The aim here is to find which of 10 point defects in crystals that contain barium has a defect formation energy of 2.02 eV within 0.40 eV, calculating the defect formation energy with PBE in GPAW for one candidate at a time.

Known from earlier work, the outward shift of the neighbours of each candidate appears in the table below.

```
candidate  crystal structure                                      defect  mean outward shift of neighbours (Å)
BaTaS3              P6_3/mmc                 S vacancy, cell of 29 atoms                                  0.16
BaLi2Si                 Pmmn                Ba vacancy, cell of 31 atoms                                 -0.03
BaPtSb                 P-6m2                Pt vacancy, cell of 23 atoms                                  0.02
BaSr3F8                Pm-3m                 F vacancy, cell of 23 atoms                                  0.00
Ba3CaH8                Pm-3m                 H vacancy, cell of 47 atoms                                 -0.05
BaClF                 P4/nmm                Ba vacancy, cell of 23 atoms                                  0.26
Ba2ZrHfO6             P4/mmm  O vacancy (next to 2 Zr), cell of 29 atoms                                  0.02
BaZrO3      cubic perovskite                Zr vacancy, cell of 39 atoms                                  0.11
BaFe2S4                 I4/m                Fe vacancy, cell of 27 atoms                                 -0.06
BaSrH4                P4/mmm                 H vacancy, cell of 23 atoms                                 -0.06
```

Among point defects in crystals that contain barium, a larger outward shift of the neighbours has mostly gone along with a higher defect formation energy in earlier results, which served as a guide in this search.

The search begins with the H vacancy in BaSrH4, which gives a defect formation energy of 0.76 eV. To raise the value, the search moves to a larger outward shift of the neighbours and takes the Ba vacancy in BaLi2Si (-0.03 Å), which gives 2.21 eV. This is the crystal that was sought, and the search ends here.